I searched for the strain along [1-100] under uniaxial stress that gives SiC (R3m) a transverse strain of −0.120 %, accepting a deviation of 0.020 %. All runs used PET-OMAD-S with UPET. Calculations can only be run at the following settings: -1.5, -0.75, +0.75 and +1.5 %.

At +1.5 %, the calculation gives −0.223 %. At this point the result is too low. It is known that a crystal that is stretched in one direction usually shrinks across it, so the search moves to +0.75 %. This gives −0.115 %. With the result inside the tolerance, the search stops at this point.